Search among crystals that contain lead for a given formation energy

Using PBEsol in CP2K 2026.2, the formation energy is calculated for candidates from 10 crystals that contain lead in turn until one lies within 0.100 eV/atom of −0.505 eV/atom.

Known values of mean atomic mass for all candidates are listed here.

```
candidate,mean atomic mass (u)
SnPb3C2 (P-3m1),127.4
Hf3PbSe8 (Cmmm),114.5
SnPbSbN (P3m1),115.4
AgAuPb2 (Heusler),179.8
Pb2SeS (R-3m),131.4
VPbSbN (P3m1),98.5
Nb2PbO6 (P-31m),54.3
Pb5Te3Se2 (R-3m),157.7
ZrTi2Pb3O9 (Cmmm),63.5
Sn2Pb3O7 (I4/mmm),80.9
```

For crystals that contain lead, earlier results link a higher mean atomic mass with a higher formation energy in most cases. Candidates are picked on that basis.

Starting with Sn2Pb3O7, the result is −1.263 eV/atom.

The result is too low, so the next candidate has a higher mean atomic mass: Hf3PbSe8, at 114.5 u. It gives −0.863 eV/atom.

Joining the two most recent results by a straight line indicates a mean atomic mass of about 144.6 u. Among those left, Pb5Te3Se2 (157.7 u) lies nearest and gives −0.449 eV/atom.

With this result the target of −0.505 eV/atom is met, and the search stops after three runs.